Wanted is the strain along [0001] under uniaxial stress at which the band gap of AlGaIn2O6 (P-6m2) comes to 2.04 eV, give or take 0.01 eV. The answer comes from calculations with SCAN in VASP. All calculations start from structures relaxed with PBE. Runs are possible only at -1.6, -0.8, 0, +0.8 and +1.6 %.

The first run, at +0.8 %, gives 2.07 eV. This is too high. One run does not show which way to go, so a second run follows at -0.8 %. It gives 2.12 eV.

A linear estimate from the last two runs puts the target at about +1.76 %. The closest setting on offer is +1.6 %. It gives 2.04 eV. This is within the tolerance of the target. The search ends with three runs in total.